# Static permittivity among crystals that contain lanthanum

We look for a static permittivity of 10.19, within 0.90, among 8 crystals that contain lanthanum. Each candidate gets its own r2SCAN+D3(BJ)-ATM calculation in the unnamed code.

The table lists the band gap of each candidate from earlier calculations.

| candidate | structure | band gap (eV) |
|---|---|---|
| LaCl3 | P6_3/m | 4.395 |
| Ba2LaTaO6 | R-3 | 4.222 |
| LaCuO2 | P6_3/mmc | 2.754 |
| LaAgO2 | P6_3/mmc | 3.334 |
| La2Si2O7 | P2_1/m | 5.519 |
| LaBr2Cl | Pm | 3.743 |
| LaLuSe3 | Pnma | 2.193 |
| KLaZnH6 | P3m1 | 1.929 |

Earlier work on crystals that contain lanthanum links band gap to static permittivity. A larger band gap mostly comes with a lower static permittivity. The choice of candidates follows this. LaCuO2 is calculated first and gives 11.96. Above target. We move to a larger band gap and calculate LaAgO2, at 3.334 eV. This gives 11.28. By a linear estimate, the target corresponds to a band gap of about 4.264 eV. Among those left, Ba2LaTaO6 (4.222 eV) is closest. The calculation gives 42.59. Ba2LaTaO6 does not follow the rule of thumb. Its result lies further from the target. The band gap is clearly not the only factor, and the search goes on. Since the result is too high, the next choice is La2Si2O7, with a larger band gap of 5.519 eV. The calculation gives 10.63. This crystal is the one we were looking for. The search ends after four runs.